## Debye temperature across crystals of three elements: locating a wanted value

Our target is a Debye temperature of 656.8 K, with a tolerance of 20.0 K, somewhere among 10 crystals of three elements. We calculate the candidates one by one with PET-OMat-S in UPET 0.3.1.

Each candidate's mean atomic mass is known in advance. The values are:

<table>
<tr><th>candidate</th><th>structure</th><th>mean atomic mass (u)</th></tr>
<tr><td>Al4Co3Ni</td><td>Im-3m</td><td>42.93</td></tr>
<tr><td>FeNi2Pt</td><td>R-3m</td><td>92.08</td></tr>
<tr><td>CdCu3O4</td><td>P3m1</td><td>45.88</td></tr>
<tr><td>ZrVN2</td><td>Pmmn</td><td>42.55</td></tr>
<tr><td>GaPt9Sn2</td><td>P-3m1</td><td>171.91</td></tr>
<tr><td>Fe3Pd2Pt</td><td>P4/mmm</td><td>95.91</td></tr>
<tr><td>Zn2TeSe</td><td>I-42d</td><td>84.33</td></tr>
<tr><td>VCr4N5</td><td>R-3m</td><td>32.90</td></tr>
<tr><td>TiVC2</td><td>P4/mmm</td><td>30.71</td></tr>
<tr><td>Hf5SiN8</td><td>F-43m</td><td>73.76</td></tr>
</table>

In earlier results for crystals of three elements, the Debye temperature has mostly been lower where the mean atomic mass is higher, so the mean atomic mass serves as a guide for picking candidates. The first candidate is GaPt9Sn2, and its Debye temperature comes out as 236.5 K. The result is below the target. We move to a crystal with a lower mean atomic mass, Fe3Pd2Pt at 95.91 u, and obtain 363.8 K. Too low, so we choose a lower mean atomic mass. The next candidate is Al4Co3Ni (42.93 u), which gives 527.6 K. The target lies above this result, so the search continues with TiVC2, which has a lower mean atomic mass of 30.71 u. It yields 935.7 K. A linear estimate based on the last two results points to a mean atomic mass of about 39.06 u. The nearest candidate still available is ZrVN2, with 42.55 u. It gives 664.8 K. Its result is within the tolerance, so the search stops here with this crystal as the answer.